Calculations with PBEsol in VASP 6.6.1 are used to identify which of 12 crystals of the Cu3Au type has a minimum optical phonon frequency of 107.16 cm⁻¹, to within 5.00 cm⁻¹. They are done one candidate at a time.

The table below lists the volume per atom of every candidate, taken from earlier calculations.

```
candidate,volume per atom (Å³)
NaCd3,22.027
Ni3Ge,10.958
TiPt3,14.810
GaNi3,10.988
Pd3Pb,16.461
LaBi3,30.133
MgPb3,27.937
VZn3,13.347
AlNi3,10.893
Fe3Pd,12.310
ZnAg3,15.989
NaTl3,27.049
```

In earlier results for crystals of the Cu3Au type, the volume per atom and the minimum optical phonon frequency mostly move in opposite directions: a larger volume per atom goes with a lower minimum optical phonon frequency. This is used to select the next candidate.

1. The calculation for Ni3Ge, the first candidate, yields 171.91 cm⁻¹.
2. The result exceeds the target. The next candidate therefore has a larger volume per atom: NaCd3 (22.027 Å³), which gives 71.00 cm⁻¹.
3. A straight line through the last two results puts the target at a volume per atom of about 18.061 Å³. Of the remaining candidates, Pd3Pb comes nearest (16.461 Å³), and it gives 96.40 cm⁻¹.
4. A linear estimate from the last two results suggests a volume per atom of about 14.103 Å³. The closest remaining candidate is TiPt3, at 14.810 Å³, which yields 106.56 cm⁻¹.

This crystal is therefore the one that was sought, and the search ends here.